Which biaxial strain in the (0001) plane gives Y2Sc3In2N7 (R3m) a mean nearest-neighbour distance of 2.299 Å, within 0.001 Å, is the question here, and calculations with PBEsol in VASP settle it. Only the settings -1, -0.5, 0, +0.5 and +1 % enter the calculations, so the answer must come from among them.

The first run, at 0 %, gives 2.294 Å. The value so far is too low. Since stretching a crystal usually moves its atoms apart, the search moves to +1 %, which gives 2.306 Å. The linear estimate from the last two runs points to about +0.42 %. We run the nearest available setting, +0.5 %, and obtain 2.300 Å. This meets the target of 2.299 Å within the tolerance, so no further runs are needed.